We search for the biaxial strain in the (001) plane that brings the density of SrMnO3 (C222_1) to 5.229 g/cm³, with a tolerance of 0.020 g/cm³. Each run uses PBEsol in VASP 6.6.1. Only the settings -1.5, 0, +1.5 and +3 % are available for runs.

The search begins at 0 %, with a result of 5.474 g/cm³. It is known that stretching a crystal usually lowers its density. The value so far is too high, so the next run uses +1.5 %, with a result of 5.354 g/cm³. The linear estimate from the last two runs is about +3.1 %. We use the closest setting, +3 %, and get 5.237 g/cm³. This meets the target of 5.229 g/cm³ within the tolerance, and the search stops.

All runs from this section are collected in the following table in the order they were carried out.

```
strain (%)  density (g/cm³)
0                     5.474
1.5                   5.354
3                     5.237
```